The aim is to find the pressure at which the minimum direct gap of MgPbS2 (R3m) reaches 1.55 eV, to within 0.02 eV. Calculations with TPSS in VASP are used for this. Each structure had first been relaxed with LDA. Runs can be performed only at 0, 2, 4, 6 and 8 GPa.

Starting at 0 GPa gives 1.79 eV.

The search began at one end of the range, where the value came out too high. Moving to the only side left, 4 GPa gives 1.63 eV.

Drawing a straight line through the last two results gives about 6.0 GPa, so the next run is at 6 GPa, the nearest setting. It gives 1.55 eV.

That meets the target of 1.55 eV within the tolerance, and the search stops after three runs.